At which biaxial strain in the (0001) plane does the mean nearest-neighbour distance of V2AlC (P6_3/mmc) come to 2.202 Å, within 0.001 Å? We answer this with r2SCAN calculations in VASP. The settings we can compute are limited to -2, -1, 0, +1 and +2 %.

We start at 0 %, which gives 2.190 Å. So far the result is too low. We know that stretching a crystal usually moves its atoms apart, and that points the search toward +1 %. The run with +1 % gave 2.196 Å.

Drawing a straight line through the last two results puts the target at about +2.0 %. We run at +2 %, the closest setting available, and get 2.202 Å. We have our answer: +2 %, with a result of 2.202 Å. That took three runs.